A crystal with the target formation energy among crystals that contain niobium

Which of these 13 crystals that contain niobium has a formation energy of -0.61 eV/atom, within 0.10 eV/atom? I answered this with PBEsol calculations in VASP, one candidate after another. From earlier calculations I already have the volume per atom for every candidate, listed below.

<table>
<tr><th>candidate</th><th>structure</th><th>volume per atom (Å³)</th></tr>
<tr><td>HfNb2CN2</td><td>C2/m</td><td>11.0</td></tr>
<tr><td>Nb5W</td><td>P2/m</td><td>17.1</td></tr>
<tr><td>Nb7Mo</td><td>Pm-3</td><td>17.5</td></tr>
<tr><td>Rb2NbSbO6</td><td>Fm-3m</td><td>13.0</td></tr>
<tr><td>HfTiTaNbN4</td><td>P2/m</td><td>10.4</td></tr>
<tr><td>HfTiTaNbN4</td><td>P2</td><td>10.4</td></tr>
<tr><td>TaNb2Ru3</td><td>P4/mmm</td><td>15.5</td></tr>
<tr><td>TiTaNb2</td><td>Heusler</td><td>17.2</td></tr>
<tr><td>YbNb2O6</td><td>P4/mmm</td><td>13.1</td></tr>
<tr><td>Hf2NbN3</td><td>Cmcm</td><td>11.1</td></tr>
<tr><td>TaNb3O8</td><td>C2/m</td><td>11.7</td></tr>
<tr><td>TiNb2C</td><td>P6_3/mmc</td><td>14.7</td></tr>
<tr><td>Zr2NbN3</td><td>P-3m1</td><td>11.3</td></tr>
</table>

The choice is guided by earlier results for crystals that contain niobium, where a larger volume per atom has mostly come with a higher formation energy. The first candidate is YbNb2O6, and its formation energy comes out as -3.04 eV/atom. Too low, so I move to a larger volume per atom and pick TiTaNb2 (17.2 Å³). The result is 0.03 eV/atom. That is too high, so I take a crystal with a smaller volume per atom: TaNb2Ru3, with 15.5 Å³. It gives -0.23 eV/atom. The result is too high. Next is TiNb2C, whose volume per atom is smaller at 14.7 Å³, and it gives -0.32 eV/atom. The search did not reach -0.61 eV/atom. Based on what I have computed and on the rule behind the search, the volume per atom should be somewhere between 13.1 Å³ and 14.7 Å³. None of the untested candidates lies in that range. My closest result is -0.32 eV/atom, which I obtained for TiNb2C.